**Share of Ge replaced by C as a control parameter for the mean nearest-neighbour distance of SiGe (Ama2)**

We want to find the share of Ge replaced by C at which SiGe (Ama2) has a mean nearest-neighbour distance of 1.838 Å, to within 0.030 Å. The calculations are done with PBE in GPAW 26.7.0. For this question, only the settings 0, 25, 50, 75 and 100 % are open to us in the runs.

The first run, at 100 %, gives 1.722 Å. We started at the edge of the range of settings, and the value obtained there falls short of the target. This leaves only one side open. The second step therefore takes 50 %, and the calculation returns 1.974 Å.

A straight line through the two latest points gives about 77 %. We run the nearest available setting, 75 %, and get 1.857 Å. The target is reached within the tolerance after three runs, and the search is complete.